### Re (hcp): control of the mean nearest-neighbour distance by variation of the pressure

The aim is to identify the pressure for which the mean nearest-neighbour distance of Re (hcp) equals 2.7480 Å to within 0.0009 Å. This is addressed by calculations with VASP at the LAK level. The set of settings for which runs are possible is limited to 0, 2, 4, 6 and 8 GPa.

The search is started at 4 GPa, which yields 2.7531 Å. The last value was found to be too high. This points to the side of 8 GPa, because pressure usually brings the atoms closer together, and a value of 2.7440 Å was obtained with that setting. A straight line through the last two results reaches the target at about 6.2 GPa. The nearest available setting, 6 GPa, gives 2.7485 Å. The target value, 2.7480 Å, is thus reached within the tolerance, and the search was stopped.